### Finding the pressure that gives Mg (hcp) a chosen mean nearest-neighbour distance

The aim here is to find the pressure at which the mean nearest-neighbour distance of Mg (hcp) reaches 3.04 Å, to within 0.01 Å. This was done with calculations using PW91 in GPAW 26.7.0. For this part of the report, the only settings that could be modelled were 0, 1.5, 3 and 6 GPa.

At 0 GPa, the first calculation gives 3.18 Å. It is known that pressure usually brings the atoms closer together. As the result up to this point was too high, this pointed towards 1.5 GPa, which gave 3.14 Å. A linear estimate from the last two runs puts the target at roughly 5.2 GPa, so the next run was at 6 GPa, the closest setting available. It gives 3.05 Å. The result is within the tolerance of the target, so the search finished after three runs.